Among 12 crystals that contain aluminium, I searched for one whose minimum direct gap equals 4.83 eV to within 0.10 eV, using HSE06 calculations in VASP, one candidate at a time. Prior to these calculations, the crystal structures were relaxed with PBEsol. The following table lists the mean atomic mass of each candidate, which was known before the search.

```
candidate              mean atomic mass (u)
YSc3Al2N6 (C2/m)                       30.1
BaHfAl2O6 (R32)                        46.6
LiAlH4 (I4_1/a)                         6.3
NbAlO4 (P2_12_12)                      30.6
AlAuO2 (P6_3/mmc)                      64.0
ScAl2Ga3As6 (P3m1)                     63.1
Al3GaSb3P (Cm)                         68.4
ScAlCO (P6_3mc)                        25.0
LiAlSi (half-Heusler)                  20.7
Al6AsP5 (Pm)                           32.6
Al3In2As4P (Imm2)                      64.1
Al3Ga3As4P2 (Cm)                       54.3
```

I picked the next candidate using a trend seen in earlier results for crystals that contain aluminium, where those with a higher mean atomic mass mostly have a smaller minimum direct gap.

For the first candidate, ScAlCO, the calculation gives 3.52 eV. The value is below the target. Moving to a lower mean atomic mass, I calculated LiAlH4, whose mean atomic mass is 6.3 u, and found 4.90 eV. This crystal is therefore the one I was looking for.